Aim: find the biaxial strain in the (010) plane at which HfWO5 (Pmn2_1) has an in-plane stress of 3.2 GPa, within 0.3 GPa, using PET-MAD-S 1.6 in UPET. Settings are limited to -1, -0.5, +0.5 and +1 %.

A first run at -0.5 % yields -1.7 GPa.

The current result is too low. This points to +1 %, because more stretching needs more tensile stress, and the run at +1 % gives 3.2 GPa.

With 3.2 GPa at +1 %, the target is reached after two runs.